## Exercise: finding a wanted density among crystals that contain aluminium

There are 14 candidates, all of them crystals that contain aluminium. We want one with a density of 5.111 g/cm³, accurate to 0.200 g/cm³. The calculations use WC, run in Quantum ESPRESSO 7.5.

Each candidate's mean atomic mass is given below. These values are known before the search begins.

| candidate | structure | mean atomic mass (u) |
|---|---|---|
| AlGaSbN | P3m1 | 58 |
| AlSb | wurtzite | 74 |
| Ti2AlB | P6_3/mmc | 33 |
| InAlSb2 | P-4m2 | 96 |
| CsAlO2 | Fd-3m | 48 |
| KAlO2 | Fd-3m | 25 |
| AlInP2 | P-4m2 | 51 |
| GaAlP2 | P3m1 | 40 |
| Al3Co4Ge | Pmmm | 49 |
| AlGaO3 | cubic perovskite | 29 |
| Al2Pt | antifluorite | 83 |
| AlInAu6 | P4/mmm | 165 |
| GaAlN2 | P4/mmm | 31 |
| InAlN2 | R-3m | 42 |

Earlier results give us a guide for crystals that contain aluminium. The mean atomic mass and the density mostly rise together in them. So a higher mean atomic mass points to a higher density. We start with InAlN2. The calculation gives 6.742 g/cm³. We are above the target. We therefore move to a lower mean atomic mass. The candidate AlGaO3 has 29 u and gives 4.966 g/cm³. We are done. The answer is AlGaO3, with 4.966 g/cm³. In total we made two runs.